## In search of the right biaxial strain in the (100) plane: the mean nearest-neighbour distance of Er2BiO2 (I4/mmm)

Using PET-OMat-S in UPET 0.3.1, I looked for the biaxial strain in the (100) plane at which the mean nearest-neighbour distance of Er2BiO2 (I4/mmm) equals 2.469 Å to within 0.001 Å. The settings available to me were limited to -1.5, -0.75, 0, +0.75 and +1.5 %.

My first run, at 0 %, gives 2.479 Å. So far the value was too high. It is well established that stretching a crystal usually moves its atoms apart, so the next setting to try was -0.75 %, and it gave 2.469 Å. That is close enough to the target of 2.469 Å, so the search ends after two runs.